We seek the shear strain between [100] and [001] at which Sr2ZrTiO6 (I4/m) has a band gap of 2.63 eV, within 0.01 eV. The answer comes from WC calculations in SIESTA. Before these calculations, the structures were relaxed with a different method, PBEsol. We can compute results at 0, +1.8, +3.6 and +5.4 %, and at no other setting.

A first run at 0 % gives 2.65 eV. The search started from an extreme setting. That run gave a value that was too high. All remaining settings therefore lie on one side. The next choice was +1.8 %, which gave 2.62 eV. This meets the target of 2.63 eV within the tolerance. The search ends after two runs.